Question: which of 10 crystals of space group I4mm reaches an effective electron mass of 0.33 mₑ, to within 0.01 mₑ? Candidates are run one after another with PBE in VASP 6.6.1. The band gap of every candidate is already known from earlier calculations:

```
candidate    band gap (eV)
LaLuMgO4             2.966
BaSr3Cl4F4           5.759
Sc4Al2GaN7           0.308
BaCaTi2O6            2.082
SrLaInO4             2.880
SrLi2TaNbO7          1.607
Sr2CaHf2O7           3.601
ZnSn2PbO4            1.399
Ge5Te2SeS2           0.369
MgPb4Se4S            0.736
```

For crystals of space group I4mm, earlier results point to a rule: a larger band gap usually means a larger effective electron mass. That guides the choice of candidates. We start with LaLuMgO4, which gives 0.57 mₑ. Since that is too high, we pick MgPb4Se4S, whose band gap is smaller at 0.736 eV. Its result is 0.24 mₑ. A linear estimate from the last two results points to a band gap of about 1.344 eV. The closest remaining candidate is ZnSn2PbO4, at 1.399 eV, and it gives 0.49 mₑ. After three runs, the search ends without a match. Going by the results so far and the rule behind the search, the crystal we want should have a band gap between 0.736 eV and 1.399 eV, but none of the untried candidates falls in that range. The nearest result was MgPb4Se4S's, at 0.24 mₑ.